**Finding the biaxial strain in the (001) plane at which NbPbO3 (cubic perovskite) attains a chosen density**

Using PBEsol in VASP, I searched for the biaxial strain in the (001) plane at which the calculated density of NbPbO3 (cubic perovskite) equals 8.771 g/cm³ to within 0.020 g/cm³. Calculations can be carried out only at the following settings: -3.6, -2.4, -1.2 and 0 %.

I began at -2.4 % and obtained 9.052 g/cm³. Given that stretching a crystal usually lowers its density, and that the value so far was too high, the appropriate next setting was -1.2 %. At this setting I found 8.918 g/cm³. A linear estimate from the last two runs places the target near +0.1 %. I therefore ran at 0 %, the closest setting available, and obtained 8.785 g/cm³. With this value inside the tolerance, I stopped the search after three runs in total.